At what biaxial strain in the (111) plane does the strain normal to the plane of SiC (zinc blende) reach 0.64 % within 0.06 %? Runs with PBE in GPAW settle this. Calculations are available only at -3, -1.5, +1.5 and +3 %, so the answer must be chosen from these settings.

The first run, at -1.5 %, gives 0.32 %. It is known that a crystal that is stretched in a plane usually gets thinner across it. The present value is too low, so the search moves to -3 % and obtains 0.66 %. This meets the target of 0.64 % within the tolerance, and no further runs are needed. An interpolation between runs gives about -2.91 % as the setting for exactly 0.64 %.